The question here is which strain along [11-20] under uniaxial stress gives InSe (P-6m2) a volume per atom of 29.73 Å³, within 0.02 Å³. It is answered by a series of r2SCAN+D3(BJ) calculations in VASP 6.6.1. Calculations are available only at the settings 0, +1.2, +2.4 and +3.6 %.

The search begins at 0 %, where the result is 29.57 Å³.

It is established that stretching a crystal usually gives it more volume. Since the value so far is too low, the search moved to +1.2 %, where the calculation gave 29.72 Å³.

This meets the target of 29.73 Å³ within the tolerance, and the search concludes after two runs.